Adjustment of pressure for a prescribed lattice parameter c of RbScHf2O6 (Amm2)

At which pressure does the lattice parameter c of RbScHf2O6 (Amm2) reach 5.8740 Å, within 0.0070 Å? This is determined by calculations with PBE in VASP. No settings other than 0, 2.5, 5 and 7.5 GPa were considered in the calculations.

A first run is made at 0 GPa. It gives 6.0197 Å. The next run used 2.5 GPa, which gave 5.9651 Å. This setting was chosen on the side indicated by physics, since pressure usually shortens the lattice parameters and the preceding value was too high. A straight line through the last two runs reaches the target at about 6.7 GPa. The nearest available setting is 7.5 GPa, which gives 5.8737 Å. The deviation from the target is within the tolerance. The search was therefore closed.